Calculations with r2SCAN in GPAW 26.7.0 are used to determine the pressure at which TaCrAlC (P-3m1) attains a mean nearest-neighbour distance of 2.189 Å, to within 0.003 Å. At our disposal are runs at the settings 0, 5, 10, 15 and 20 GPa and at no others, and it is within this set that the answer has to be found.

The search opens with a run at 15 GPa, which gives 2.175 Å.

It is known that pressure usually brings the atoms closer together. With the current value too low, this fixes the side on which the search must continue, and the run with 10 GPa returned 2.188 Å. This lies within the tolerance, and the search ends here.